TiGa (P4/mmm): which strain along [001] under uniaxial stress gives a density of 6.334 g/cm³, to within 0.006 g/cm³? Calculations with r2SCAN in GPAW should answer this. The available settings are -2.4, -1.2, 0, +1.2 and +2.4 %. No runs are possible between or beyond them.

The first calculation, at +1.2 %, comes out at 6.275 g/cm³. 0 % next, because the value is too low and stretching a crystal usually lowers its density. Result: 6.305 g/cm³. Drawing a straight line through the last two points puts the target near -1.2 %. The closest setting on offer is -1.2 %. Result: 6.333 g/cm³. Inside the tolerance, so search finished. Total: three runs.